To find the share of Cd replaced by Zn at which the shear modulus of CdS (zinc blende) comes to 21 GPa (within 1 GPa), I did a series of PBEsol calculations with VASP 6.6.1. Keep in mind that the calculations can only be done at 0, 25, 50, 75 and 100 %.

At 75 %, the first result was 28 GPa. Too high, but with only one run I couldn't tell which way to move. A second run at 100 % gave 35 GPa. Going by a straight line through the last two points, about 50 % should hit the target. The nearest setting, 50 %, gave 25 GPa. A linear estimate from the last two runs gives about 30 %. Running at 25 %, the nearest setting available, gave 21 GPa. Since that falls inside the tolerance, no further runs were needed. In total it took four runs.